This entry searches 13 crystals that contain phosphorus for a mean nearest-neighbour distance of 1.5912 Å within 0.0400 Å, calculating one candidate at a time by LAK in VASP.

Each candidate's mean atomic mass is given below. These values are known before the search starts.

| candidate | mean atomic mass (u) |
|---|---|
| Al3SbPN (P3m1) | 41 |
| CdPbP2 (I-42d) | 95 |
| KSn4P3O12 (R3c) | 40 |
| MoP (NiAs type) | 63 |
| VPO5 (C2/c) | 23 |
| Ga2SbP (P-4m2) | 73 |
| AlP (WC type) | 29 |
| GaIn3As2P2 (Pmm2) | 78 |
| Ga5AsP4 (I-4m2) | 55 |
| GaInP2 (P3m1) | 62 |
| In2AsP (R3m) | 84 |
| GaAlP2 (Pmn2_1) | 40 |
| NbPO5 (P4/nmm) | 29 |

I choose candidates with the help of earlier results for crystals that contain phosphorus: in these, the mean atomic mass and the mean nearest-neighbour distance mostly rise together, so a higher mean atomic mass points to a larger mean nearest-neighbour distance.

Beginning with GaIn3As2P2, I get 2.5374 Å. The value exceeds the target. Next comes VPO5, with a lower mean atomic mass of 23 u, and it gives 1.6095 Å. This crystal fits 1.5912 Å, and it ends the search after two runs.